The question is at which share of Si replaced by Sn the band gap of Si3GeO8 (Pmmm) reaches 1.207 eV. A tolerance of 0.200 eV is allowed. Calculations with PBE in VASP answer it. We can run the calculation at 0, 33.3, 66.7 and 100 %, and at no other setting.

At 0 %, the first run yields 3.571 eV. An extreme setting was tried first. The value there is too high. Only one direction is left open. Setting 66.7 % is run next. It yields 1.106 eV. This matches the target of 1.207 eV within the tolerance. The search ends after two runs.